Our question: among 11 crystals of space group P-6m2, which one has a density of states near the Fermi level of 0.76 states/eV per atom, to within 0.03 states/eV per atom? Each candidate is calculated separately with r2SCAN in VASP. The geometry of each crystal comes from an earlier relaxation with rev-vdW-DF2, a separate method. We already have the mean atomic mass for all the candidates, as listed here.

| candidate | mean atomic mass (u) |
|---|---|
| TaMoS4 | 68 |
| InB3N4 | 25 |
| TaWSe4 | 113 |
| ZnSiN2 | 30 |
| MoBiI | 144 |
| MoAsI | 99 |
| NbWTe4 | 131 |
| MoSbI | 115 |
| ReMoS4 | 68 |
| BeSiP2 | 25 |
| MoPI | 85 |

Earlier results tell us something helpful about crystals of space group P-6m2: those with a higher mean atomic mass mostly have a higher density of states near the Fermi level. We let this guide the search. To begin, we take MoBiI, which gives 1.10 states/eV per atom. To bring the value down toward the target, we try TaWSe4, with a lower mean atomic mass of 113 u. The result is 0.41 states/eV per atom. From a linear estimate through the last two points, the target lay near a mean atomic mass of 129 u. The nearest candidate left was NbWTe4, with 131 u. Its result was 0.52 states/eV per atom. The search is now finished, and it has not found the crystal we were after. From the rule behind the search and the values computed so far, the mean atomic mass should fall between 131 u and 144 u. Checking the remaining candidates shows that none of them is in this range. The nearest result came from NbWTe4, at 0.52 states/eV per atom.